Out of 14 crystals that contain hafnium, the aim was to find one with a maximum zone-centre phonon frequency without LO shift of 617 cm⁻¹, allowing 20 cm⁻¹. Candidates were calculated one after another with PBEsol in VASP. The table below lists the bulk modulus of each candidate, taken from earlier calculations.

```
candidate  structure  bulk modulus (GPa)
Hf3Si3N8          R3               160.7
HfAlNi2      Heusler               174.8
Hf2TiC2N        P3m1               263.2
Hf2Ga         I4/mcm               128.2
HfTiS4        P2_1/m                83.3
HfSnSe        P4/nmm               108.5
Hf2ZnCdO6         R3               158.7
HfAl2         P6/mmm               117.7
ZrHf3N4        Pm-3m               287.5
HfTa3C4       P4/mmm               322.3
HfSnSe2S2         C2                12.2
HfMo2C3        P-3m1               323.3
HfS2          Pca2_1               101.3
RbScHf2O6     P4/mmm               150.3
```

Earlier data on crystals that contain hafnium showed a higher bulk modulus mostly paired with a higher maximum zone-centre phonon frequency without LO shift. The next candidate was chosen with this in mind.

The first candidate was HfMo2C3, whose maximum zone-centre phonon frequency without LO shift came out as 673 cm⁻¹. Since the last result was too high, a candidate with a lower bulk modulus was taken. For ZrHf3N4 (287.5 GPa), 538 cm⁻¹ was obtained. According to a straight line through the two latest points, the target corresponded to a bulk modulus near 308.4 GPa. We chose HfTa3C4, whose bulk modulus of 322.3 GPa came closest, and obtained 645 cm⁻¹. After three runs, the search was stopped. The results gathered and the guiding rule placed the bulk modulus of the wanted crystal between 287.5 GPa and 322.3 GPa, but no remaining candidate had a value there. Of the crystals computed, HfTa3C4 came closest, with 645 cm⁻¹.